Identifying a crystal with the required band gap among crystals of space group C2/m that contain oxygen

The aim is to identify which of 11 crystals of space group C2/m that contain oxygen has a band gap of 1.44 eV, within 0.10 eV. The band gap is calculated for one candidate at a time, using PBE+D3(BJ) in GPAW 26.7.0. Earlier calculations provide the formation energy for every candidate, as summarised in the following table.

```
candidate,formation energy (eV/atom)
ZnSiO3,-2.01
TiZnO3,-2.28
Y4TeSeO4,-3.11
CrNiO4,-1.16
Sb2Te2O,-0.47
NiPtO4,-0.53
ZnSnO3,-1.48
Sb4TeSeO4,-0.87
MgCdH4O4,-1.41
P2TeO8,-1.47
Hg6Si2O7,-1.27
```

The selection of candidates is guided by earlier results for crystals of space group C2/m that contain oxygen, in which a higher formation energy mostly goes with a smaller band gap.

The first candidate is CrNiO4, whose band gap comes out as 0.00 eV. Since the result falls short of the target, the next candidate should have a lower formation energy. TiZnO3, at -2.28 eV/atom, is selected and yields 2.94 eV. A straight line through the last two results places the target at a formation energy of about -1.71 eV/atom. Of the remaining candidates, ZnSnO3 comes closest, at -1.48 eV/atom, and gives 1.55 eV. On a linear estimate from the last two results, the target corresponds to a formation energy of about -1.42 eV/atom. The candidate nearest to this is MgCdH4O4, at -1.41 eV/atom, and the calculation gives 2.47 eV. The calculation for MgCdH4O4 moves the result away from the target. Since this contradicts the rule of thumb, the formation energy cannot be the only relevant factor. The search proceeds with the remaining candidates. As the result is too high, a candidate with a higher formation energy is taken next. For Hg6Si2O7 (-1.27 eV/atom), the calculation gives 1.43 eV. With this result the search is complete after five runs. The crystal matches 1.44 eV within the tolerance.